Among 9 crystals of space group Fd-3m, we want one whose shear modulus is 22.28 GPa, within 1.00 GPa. The shear modulus comes from PET-MAD-S 1.6 calculations in UPET 0.3.1, one crystal at a time. Earlier calculations provide one more number per candidate, the formation energy. See the table.

```json
[
  {"candidate": "LiAl", "formation energy (eV/atom)": -0.190},
  {"candidate": "Ga3Te4", "formation energy (eV/atom)": -0.241},
  {"candidate": "SnSe2", "formation energy (eV/atom)": -0.416},
  {"candidate": "Al3Te4", "formation energy (eV/atom)": -0.443},
  {"candidate": "HfS2", "formation energy (eV/atom)": -1.833},
  {"candidate": "CaMgS2", "formation energy (eV/atom)": -2.078},
  {"candidate": "Pb2SeS", "formation energy (eV/atom)": -0.693},
  {"candidate": "ZrHfH4", "formation energy (eV/atom)": -0.558},
  {"candidate": "In3Te4", "formation energy (eV/atom)": -0.403}
]
```

Earlier results for crystals of space group Fd-3m show a pattern. Those with a higher formation energy mostly have a lower shear modulus. This guides our choice.

We start with Pb2SeS. Its shear modulus comes out as 24.58 GPa.

The value is above the target. So the next crystal should have a higher formation energy. ZrHfH4 has -0.558 eV/atom, and it gives 25.46 GPa.

Against the rule of thumb, ZrHfH4 moves us away from the target. The formation energy is clearly not all that counts. The search continues. Since the value exceeded the target, In3Te4 was chosen for its higher formation energy of -0.403 eV/atom. The result was 10.59 GPa.

A straight line through the last two results reaches the target at a formation energy of about -0.525 eV/atom. The nearest remaining candidate is Al3Te4, with -0.443 eV/atom. We get 23.22 GPa.

This value is close enough to 22.28 GPa. We have found our crystal.